## Search among crystals that contain germanium for a target mean nearest-neighbour distance

Which of 9 crystals that contain germanium has a mean nearest-neighbour distance of 2.45 Å, within 0.02 Å? The mean nearest-neighbour distance is calculated with PET-OMat-S in UPET 0.3.1, one candidate at a time. The following table gives the mean atomic mass of each candidate, known before the search.

| candidate | mean atomic mass (u) |
|---|---|
| Ge5Sn3 (Cm) | 90 |
| Si4Ge5Sn (Imm2) | 59 |
| Si5Ge3PbC3 (Pm) | 50 |
| ZrGe (rock salt) | 82 |
| Sc2GeTe2S2 (Imm2) | 69 |
| GeSn2C (P-4m2) | 81 |
| ZrGeN2 (P-6m2) | 48 |
| Si10GeC (Cm) | 30 |
| Rh2SiGe (Pmn2_1) | 77 |

The search is guided by earlier results for crystals that contain germanium, in which a higher mean atomic mass mostly came with a larger mean nearest-neighbour distance.

Run 1: Sc2GeTe2S2, with a mean nearest-neighbour distance of 2.60 Å.

Above target, so the next candidate is Si4Ge5Sn, with a lower mean atomic mass of 59 u. It gives 2.44 Å.

With this result inside the tolerance, the crystal is identified and the search is complete after two runs.